Which of 10 crystals that contain cadmium has a maximum atomic spin moment of 2.62 μB, within 0.10 μB? We calculate the maximum atomic spin moment with PBE in GPAW, one candidate at a time. Each candidate already has a calculated volume per atom. The values are these:

\begin{tabular}{lrr}
\hline
candidate & structure & volume per atom (Å³) \\
\hline
Ba2CdOsO6 & Fm-3m & 14.847 \\
CdNi2Ru & Heusler & 13.878 \\
MnCdTe2 & Pmmm & 26.394 \\
MnCd4Te5 & Imm2 & 34.897 \\
Mn2CdSnO6 & R3 & 11.845 \\
Mn2Cd2AsPI2 & P3m1 & 24.653 \\
MnCdTe2 & R3m & 33.751 \\
Mn3CdSe4 & P3m1 & 26.875 \\
CdCo2Hg & Heusler & 15.505 \\
MnAl9CdMo & P-6m2 & 16.554 \\
\hline
\end{tabular}

In crystals that contain cadmium, a larger volume per atom usually comes with a larger maximum atomic spin moment, according to earlier results. The search relies on this. For Ba2CdOsO6, the first candidate, the calculation gives 1.25 μB. That is too low, so the next candidate has a larger volume per atom: Mn2Cd2AsPI2, at 24.653 Å³. It gives 3.94 μB. That is too high, so the next candidate has a smaller volume per atom: MnAl9CdMo, at 16.554 Å³. It gives 1.25 μB. No candidate is left to try in the range that matters. The rule guiding the search, together with the results so far, puts the volume per atom of the wanted crystal between 16.554 Å³ and 24.653 Å³. The closest value so far is 3.94 μB, for Mn2Cd2AsPI2. The search ends here.